Cu2Au (CdI2 type) and its mean nearest-neighbour distance: a scan of strain along [0001] under uniaxial stress

The mean nearest-neighbour distance of Cu2Au (CdI2 type) is calculated at several values of strain along [0001] under uniaxial stress with LDA in VASP, until it reaches 2.496 Å to within 0.002 Å. The settings open to calculation are limited to -3, -2, -1 and 0 %.

The search begins at 0 %, which gives 2.519 Å. At this stage the result is too high. It is known that stretching a crystal usually moves its atoms apart, so the search moved to −2 %, which gave 2.496 Å. That is close enough to the target of 2.496 Å, and the search stops after two runs.